The question addressed was which of 9 crystals that contain aluminium attains a volume per atom of 20.67 Å³, within 0.60 Å³. The volume per atom was calculated successively for single candidates, using PBE with VASP.

The following table lists the candidates together with their known mean atomic mass.

```
candidate   structure  mean atomic mass (u)
TaAl10W          P312                  52.9
Al3Pt2           R-3m                  94.2
YScAl2N4         P3m1                  30.5
AlGaCu2Te4        I-4                  91.8
ZrAl6Fe6         Immm                  45.2
CrAl3O6            R3                  22.9
La2AlCo2       P4/mbm                  84.5
ZnAlCuBi2        Pmmm                 114.8
ScAlGaN3         Imm2                  30.6
```

The selection is guided by earlier results for crystals that contain aluminium, in which a higher mean atomic mass mostly went with a larger volume per atom.

1. The calculations began with TaAl10W, whose volume per atom came out as 15.87 Å³.
2. A result below the target was obtained, so La2AlCo2 was selected, having a higher mean atomic mass of 84.5 u. The calculation gave 20.86 Å³.

This crystal is therefore the one that was sought, and the search is ended.